Among 8 crystals of space group P3m1, we search for one whose minimum optical phonon frequency equals 41 cm⁻¹ to within 3 cm⁻¹. Each candidate is calculated in turn with r2SCAN+D3(BJ) in GPAW.

As a starting point, the following table gives the mean nearest-neighbour distance of each candidate, taken from earlier calculations.

<table>
<tr><th>candidate</th><th>mean nearest-neighbour distance (Å)</th></tr>
<tr><td>LaAlTe3</td><td>2.810</td></tr>
<tr><td>In4Se3S</td><td>2.610</td></tr>
<tr><td>ZnBeS2</td><td>2.160</td></tr>
<tr><td>Mo2Se3S</td><td>2.485</td></tr>
<tr><td>GaIn3Te4</td><td>2.743</td></tr>
<tr><td>AlGaInSb3</td><td>2.688</td></tr>
<tr><td>Zn4TeS3</td><td>2.350</td></tr>
<tr><td>LiAlS2</td><td>2.225</td></tr>
</table>

Earlier results give a useful pointer here: among crystals of space group P3m1, those with a larger mean nearest-neighbour distance tend, in most cases, to have a lower minimum optical phonon frequency.

The search starts with LiAlS2, whose minimum optical phonon frequency is found to be 90 cm⁻¹.

This is too high, so a crystal with a larger mean nearest-neighbour distance is chosen next: In4Se3S, with a mean nearest-neighbour distance of 2.610 Å. It gives 20 cm⁻¹.

Fitting a straight line to the last two results places the target at a mean nearest-neighbour distance of about 2.494 Å. Among those left, Mo2Se3S with 2.485 Å comes closest, and the calculation returns 28 cm⁻¹.

From a linear estimate based on the last two results, the target should lie at a mean nearest-neighbour distance near 2.282 Å. The nearest remaining candidate, Zn4TeS3 at 2.350 Å, gives 41 cm⁻¹.

This crystal is therefore the one being looked for, and the search stops.